I looked for the strain along [11-20] under uniaxial stress at which the transverse strain of Hg2TeSe (P3m1) hits 0.655 % (tolerance 0.080 %), using PET-OMAD-S in UPET. Runs are only available at -2.4, -1.2, +1.2 and +2.4 %.

Starting at +2.4 %: −0.943 %. Since a crystal that is stretched in one direction usually shrinks across it and the value so far is too low, −1.2 % is the next setting to try. It gives 0.434 %. Not far enough yet. Going further, to −2.4 %, gives 0.851 %. −2.4 % and −1.2 % sit next to each other and their results straddle 0.655 %, but both fall outside the tolerance. The nearer one is −2.4 %, at 0.851 %. A linear estimate between them gives roughly −1.8 %.